## Which of the crystals that contain gallium has the wanted maximum zone-centre phonon frequency without LO shift

The aim is to find, among 11 crystals that contain gallium, one whose maximum zone-centre phonon frequency without LO shift is 251 cm⁻¹ within 20 cm⁻¹. Candidates are done one at a time, with PET-MAD-S 1.6 in UPET 0.3.1.

Earlier calculations provide the mean nearest-neighbour distance of every candidate. The table shows them.

| candidate | structure | mean nearest-neighbour distance (Å) |
|---|---|---|
| ScGaIn2N4 | P3m1 | 2.0634 |
| GaInO3 | P6_3/mmc | 1.9883 |
| Ga3SbN4 | Pm | 1.9516 |
| YGa2InN4 | R3m | 2.2300 |
| TaGa3 | I4/mmm | 2.6689 |
| GaIn2P3 | I-4m2 | 2.4696 |
| Ga2In4As3P3 | Cm | 2.4989 |
| Ga2InSb2As | Cm | 2.5680 |
| AlGaAsP3 | Imm2 | 2.3908 |
| ZnGa8Pt | C222 | 2.5443 |
| Al3Ga2InP6 | P31m | 2.3799 |

The candidates are crystals that contain gallium. In earlier results for such crystals, a larger mean nearest-neighbour distance mostly went with a lower maximum zone-centre phonon frequency without LO shift. This rule guides the search.

The search starts with AlGaAsP3, whose maximum zone-centre phonon frequency without LO shift is 412 cm⁻¹. The value is too high. So the next pick is Ga2InSb2As, whose mean nearest-neighbour distance is larger, at 2.5680 Å. It gives 243 cm⁻¹. This is the crystal sought. The search took two runs.